Locating the strain along [001] under uniaxial stress at which PbTe (rock salt) attains a required uniaxial stress

This section describes a search for the strain along [001] under uniaxial stress at which the calculated uniaxial stress of PbTe (rock salt) equals 1.714 GPa within 0.200 GPa. All runs used revPBE as implemented in GPAW. Runs are available at -2, -1, +1 and +2 % and at no other settings.

A calculation at -2 % gives a value of -2.154 GPa. Because more stretching needs more tensile stress, a result that is too low points towards -1 %. The calculation at that setting gives -1.007 GPa. From the last two runs, a linear estimate puts the target at approximately +1.4 %. At +1 %, the closest available setting, the value is 0.878 GPa. A straight line through the last two runs reaches the target at about +1.9 %. The nearest available setting is +2 %, which gives 1.640 GPa. As this falls within the tolerance, the search stops, having taken four runs in total.